**NbCrS4 (Cmmm): choice of biaxial strain in the (001) plane for a target mean nearest-neighbour distance**

The target is a mean nearest-neighbour distance of 2.3191 Å for NbCrS4 (Cmmm), with a tolerance of 0.0010 Å. The setting varied is biaxial strain in the (001) plane. Each run is a PBEsol calculation in VASP. The choice of setting is limited to -2.25, -1.5, -0.75 and 0 %.

The first calculation is done at 0 %. It gives 2.3262 Å. The last result was too high. The choice of the next setting follows from the fact that stretching a crystal usually moves its atoms apart. That setting is -1.5 %. It yields 2.3120 Å. A linear estimate from the last two runs puts the target near -0.75 %. The run is made at -0.75 %, the closest available setting. The result is 2.3188 Å. This lies close enough to the target of 2.3191 Å. The search stops after three runs.